## Strain along [010] under uniaxial stress as a control on the uniaxial stress of TaNbMo3 (Cm)

Using PET-MAD-S 1.6 in UPET 0.3.1, we look for the strain along [010] under uniaxial stress that brings the uniaxial stress of TaNbMo3 (Cm) to -2.72 GPa, within 0.50 GPa. The answer has to come from a fixed set of settings, because runs are possible only at -2, -1, +1 and +2 %.

Our first setting is +1 %. It gives 2.17 GPa.

So far the result is too high. We know that more stretching needs more tensile stress. This points us to -1 %, and the run there gives -2.63 GPa.

With this value inside the tolerance, the search is complete after two runs.